The search looks for the pressure that brings the density of GdInCuO4 (I4mm) to 7.59 g/cm³ within 0.01 g/cm³, using MACE-MPA-0 calculations in MACE 0.3.16. Each run must use one of the following settings: 0, 2, 4 and 6 GPa.

The search starts at 4 GPa with a result of 7.78 g/cm³. So far the value is too high. Given that pressure raises the density, 2 GPa is run next and produces 7.69 g/cm³.

A straight line through the last two runs reaches the target at about -0.2 GPa. The nearest available setting, 0 GPa, gives 7.59 g/cm³. That is close enough to 7.59 g/cm³, and no further runs are made.